Task: find the biaxial strain in the (100) plane at which the mean nearest-neighbour distance of FeMoAs2 (Pmn2_1) reaches 2.437 Å, within 0.001 Å. Calculations with PET-OMat-S in UPET answer this. Permitted settings for the runs are -4.5, -3, -1.5 and 0 %. Intermediate values are not available.

Starting at 0 % gives 2.455 Å.

The value is too high. Since stretching a crystal usually moves its atoms apart, the next run uses −1.5 %, which gives 2.445 Å.

A linear estimate from the last two runs puts the target at about −2.7 %. The run at −3 %, the closest setting, gives 2.437 Å.

This is close enough to 2.437 Å. The search is complete.